Aim of this series: the biaxial strain in the (0001) plane giving LiAlSn2O6 (R3) a mean nearest-neighbour distance of 1.987 Å within 0.002 Å, found from runs with rigid-ion Morse in LAMMPS. We could run the calculations at -1.2, 0, +1.2 and +2.4 %, and at no other settings.

Started at +1.2 %. Result: 1.977 Å.

Result too low. Because stretching a crystal usually moves its atoms apart, the search moved to +2.4 %, which returned 1.988 Å.

The search ended here, since the result was inside the tolerance. Total: two runs.

For exactly 1.987 Å, interpolation between the runs gave a setting of about +2.29 %.